Among 17 films that contain oxygen, a crystal is sought whose electron affinity equals 3.3 eV to within 0.2 eV. Candidates are calculated one after the other with PBE in VASP. Prior to these calculations, all structures were relaxed with PBEsol.

The band gap of each candidate is known from earlier calculations and is listed below.

| candidate | crystal structure | film | band gap (eV) |
|---|---|---|---|
| Sb2PClO(100) | P4/nmm | 7.8 Å | 0.55 |
| ZrO2(100) | – | 10 Å, O at the surface | 3.58 |
| HfO2(101) | P4_2/nmc | 8.8 Å | 4.24 |
| TaNO(100) | C2/m | 18.7 Å | 2.22 |
| Y2HfSiO7(010) | Cm | 4.6 Å | 3.17 |
| SrCaO4(100) | I422 | 9.7 Å | 2.40 |
| LaCuO2(11-20) | R-3m | 9.5 Å | 1.90 |
| NaAgO(110) | half-Heusler | 3.9 Å | 0.78 |
| Mg2As2O7(110) | C2/m | 15.3 Å | 3.45 |
| SiGeO4(100) | Pmn2_1 | 8.4 Å | 1.12 |
| ZrGeO4(001) | I4_1/a | 13.2 Å | 3.95 |
| GeSnO4(010) | Cmmm | 9.8 Å | 0.96 |
| Al2GaInO6(10-10) | P-3m1 | 11.0 Å | 1.67 |
| LiAlO2(001) | P4_12_12 | 4.7 Å | 3.53 |
| Sc2TeSeO(11-20) | R3m | 5.5 Å | 1.36 |
| ZrSiO4(001) | I4_1/a | 7.8 Å | 4.22 |
| Li2ScInO4(100) | I-4m2 | 4.2 Å | 2.47 |

The choice is guided by earlier results for films that contain oxygen, in which those with a larger band gap mostly have a smaller electron affinity.

The first candidate is ZrO2(100), whose electron affinity comes out as 3.7 eV.

The result lies above the target. Moving to a larger band gap, the next candidate is ZrGeO4(001), at 3.95 eV, and it gives 3.6 eV.

This is too high, so a crystal with a larger band gap is taken next: ZrSiO4(001), whose band gap is 4.22 eV. It gives 3.2 eV.

The result matches the target of 3.3 eV, so this is the crystal that was looked for.